This section records a search among 12 films that contain zinc for one with an ionisation energy of 4.9 eV, with a tolerance of 0.1 eV. Candidates are calculated one after another with PBE using CP2K. Each structure had first been relaxed with PBEsol.

Earlier calculations provide the band gap of every candidate, as listed in the following table.

\begin{tabular}{lrrr}
\hline
candidate & crystal structure & film & band gap (eV) \\
\hline
ZnCdNF(11-20) & P3m1 & 6.8 Å & 0.2 \\
Mg4ZnO5(110) & C2/m & 8.5 Å & 1.6 \\
Zn2Te3O8(001) & C2/c & 11.5 Å & 3.3 \\
Zn2TeS(11-20) & P3m1 & 8.1 Å & 2.0 \\
MgZn2Te2Se(010) & Imm2 & 6.4 Å & 1.5 \\
Zn2CdTe3(100) & I-4m2 & 8.8 Å & 1.7 \\
MgZnO2(11-20) & R3m & 4.8 Å & 2.0 \\
Zn2SeS(11-20) & R3m & 5.8 Å & 2.2 \\
ZnHgSeS(11-20) & R3m & 8.1 Å & 1.3 \\
BaZnAsF(100) & P4/nmm & 4.2 Å & 1.0 \\
ZnS(110) & zinc blende & 17.1 Å & 2.4 \\
MgZnCdO3(010) & Cm & 8.3 Å & 1.3 \\
\hline
\end{tabular}

In earlier results for films that contain zinc, a higher ionisation energy was mostly found where the band gap was larger. This relation, limited to films that contain zinc, is used to select candidates.

The first calculation, for Zn2Te3O8(001), yields 5.8 eV. Since the result exceeds the target, Zn2TeS(11-20) is chosen next for its smaller band gap of 2.0 eV. Its value is 5.4 eV. On a straight line through the two latest results, the target corresponds to a band gap of about 0.4 eV. Among the remaining candidates ZnCdNF(11-20) is nearest, with 0.2 eV. Its value is 4.9 eV. This is the crystal sought, as its value is close enough to 4.9 eV.